Finding the pressure that gives LiMgAs (half-Heusler) a target density

This search asks at which pressure the density of LiMgAs (half-Heusler) reaches 3.386 g/cm³, within 0.040 g/cm³. LDA+SOC calculations in VASP answer it. The data set contains runs at 0, 5, 10 and 20 GPa only.

Starting at 0 GPa, the calculation gives 3.122 g/cm³.

So far the result is too low. Because pressure raises the density, the next run uses 5 GPa and obtains 3.386 g/cm³.

The target, 3.386 g/cm³, is reached within the tolerance, and the search stops.